Determination of the biaxial strain in the (001) plane at which CoSi2 (fluorite) attains a specified in-plane stress

The biaxial strain in the (001) plane at which the in-plane stress of CoSi2 (fluorite) reaches −3.419 GPa, within 0.300 GPa, is sought. It is determined by calculations with PBEsol in the unnamed plane-wave code. Calculations are available only at the settings -1.6, -0.8, +0.8 and +1.6 %.

The initial run is carried out at +1.6 % and gives 3.442 GPa. A value that is too high has been obtained up to this point. Given that more stretching needs more tensile stress, the next run is made at +0.8 %. The result is 1.703 GPa. On a straight line through the last two results the target lies near −1.56 %. This is approximated by −1.6 %, which gives −3.392 GPa. The result agrees with the target, −3.419 GPa, to within the tolerance. The search is therefore stopped.